For H3SeC4 (P2_1/c), the band gap is to be brought to 2.61 eV, within 0.02 eV, by choice of pressure. Each run is a calculation with MGGAC in VASP. Before these calculations, the structures were relaxed with HSE06+D3. Admissible settings: 0, 1, 2, 3 and 4 GPa. No intermediate values can be computed.

First run: 3 GPa, result 2.54 eV.

The value lies below the target. With only one run, the direction is unknown, so 1 GPa is tried next. It yields 2.70 eV.

A line through the last two points meets the target at about 2.1 GPa. The run at 2 GPa, the nearest setting, yields 2.61 eV.

The tolerance is met, so no further run is needed.